# Screening films with (110) faces that contain selenium by work function

Using PBEsol in the unnamed plane-wave code, we calculate the work function of 9 films with (110) faces that contain selenium one at a time until one comes to 3.56 eV, within 0.07 eV. The table below gives the mean nearest-neighbour distance for each candidate, as obtained in earlier calculations.

```
candidate,crystal structure,film,mean nearest-neighbour distance (Å)
LaLuSe2(110),–,"8 Å, Lu at the surface",2.838
GeSe2(110),Pa-3,7.2 Å,2.433
Ti9Se4O14(110),–,"12 Å, Se at the surface",1.957
Pd4As4Se3S(110),–,"9 Å, S at the surface",2.389
LaYSe2(110),–,"8 Å, Y at the surface",2.871
Ti3SeO5(110),–,"10 Å, Se at the surface",1.980
Cs2Pt3Se2S2(110),Fmm2,8.4 Å,2.595
IrSnSe(110),P2_1/c,8.6 Å,2.466
V4SeO7(110),–,"13 Å, Se at the surface",1.915
```

Among films with (110) faces that contain selenium, a larger mean nearest-neighbour distance has mostly gone together with a smaller work function in earlier results. This helps us decide which candidate to try.

LaYSe2(110) goes first, with a work function of 3.04 eV. Since this falls short, the next candidate should have a smaller mean nearest-neighbour distance. We take Cs2Pt3Se2S2(110), with 2.595 Å, and get 4.18 eV. From the last two results, a straight line reaches the target at a mean nearest-neighbour distance of about 2.745 Å. We take LaLuSe2(110) (2.838 Å), the nearest remaining candidate, and get 3.39 eV. The results so far and the rule that guided the search indicate that the crystal we are after should have a mean nearest-neighbour distance between 2.595 Å and 2.838 Å. None of the untried candidates falls in that range, so the search ends here without a match. The closest result was that of LaLuSe2(110), at 3.39 eV.